# Finding the strain along [0001] under uniaxial stress that gives LaYAl2O6 (R32) a chosen transverse strain

At which strain along [0001] under uniaxial stress does LaYAl2O6 (R32) reach a transverse strain of -0.17 %, within 0.02 %? We answer this with PBE calculations in VASP 6.6.1. The available settings are -1, -0.5, +0.5 and +1 %, and runs are limited to these.

At -0.5 %, the first result is 0.09 %.

So far the result is too high. Given that a crystal that is stretched in one direction usually shrinks across it, +1 % is the natural next step, and it gives -0.17 %. The target of -0.17 % is thus met within the tolerance after two runs.